Selecting a crystal from the crystals that contain indium by its density of states near the Fermi level

To find a crystal among 10 crystals that contain indium with a density of states near the Fermi level of 0.17 states/eV per atom (within 0.02 states/eV per atom), candidates were calculated one after another at the PW91 level using Quantum ESPRESSO 7.5. Structural relaxation preceded these calculations and was done with PBEsol.

The table below gives the known mean atomic mass for all candidates.

```
candidate         mean atomic mass (u)
InAu2Pd (P4/mmm)                   154
InBPN (Cm)                          43
InAuSb2 (P3m1)                     139
Ta2In3 (P4/m)                      141
Ga4InSb3P2 (R3m)                    82
AlInSbN (P3m1)                      69
InBi (P4/nmm)                      162
InAuP2 (R3m)                        93
Y2In (P6_3/mmc)                     98
AlIn2AsN2 (P3m1)                    60
```

The choice among the candidates is guided by earlier results for crystals that contain indium, in which a higher mean atomic mass mostly came with a higher density of states near the Fermi level.

For the first candidate, InAu2Pd, the calculation gives 0.42 states/eV per atom.

The value lies above the target, and the next candidate, InAuSb2, has a lower mean atomic mass of 139 u. It yields 0.52 states/eV per atom.

Contrary to the rule of thumb, the result for InAuSb2 moved away from the target, which shows that the mean atomic mass alone does not determine the outcome. As the result is too high, InAuP2 was taken next because of its lower mean atomic mass, 93 u, and it gives 0.54 states/eV per atom.

This result for InAuP2 goes against the rule of thumb, moving away from the target, and so the mean atomic mass cannot be all that matters. With the result above the target, we turned to InBPN, whose mean atomic mass of 43 u is lower, and found 0.17 states/eV per atom.

As this value agrees with 0.17 states/eV per atom within the tolerance, this is the crystal sought, and the search ends here.